**Searching crystals of two elements for a given band gap**

Problem: 10 crystals of two elements are candidates for a band gap of 1.54 eV, within 0.09 eV. We calculate them one by one with HSE06+D3(BJ) in VASP. The structures had been relaxed beforehand with a different method, r2SCAN+D3(BJ). Known beforehand is the mean atomic mass of every candidate:

\begin{tabular}{lrr}
\hline
candidate & structure & mean atomic mass (u) \\
\hline
SiO2 & CdI2 type & 20.03 \\
SiSe2 & CdI2 type & 62.01 \\
Bi2Te3 & R-3m & 160.15 \\
SiTe2 & CdI2 type & 94.43 \\
InS & R3m & 73.44 \\
TeSe & P2 & 103.29 \\
SiS2 & CdI2 type & 30.74 \\
ZrS2 & R-3m & 51.78 \\
TaSe2 & CdI2 type & 112.96 \\
GeS2 & CdI2 type & 45.58 \\
\hline
\end{tabular}

For crystals of two elements, earlier results show that those with a higher mean atomic mass mostly have a smaller band gap, so the choice follows mean atomic mass. We start with TeSe: 0.69 eV. Since the value is too low, SiTe2 follows, its mean atomic mass being lower at 94.43 u. It yields 0.00 eV. SiTe2 goes the wrong way, contrary to the rule of thumb. So mean atomic mass is not the whole story. We go on. To bring the value up, we choose a lower mean atomic mass. SiSe2 has 62.01 u and gives 1.09 eV. Linear estimate from the last two results: a mean atomic mass of about 48.63 u. The closest remaining candidate is GeS2, at 45.58 u. It gives 1.49 eV. Its value matches 1.54 eV within the tolerance, so this is the crystal looked for.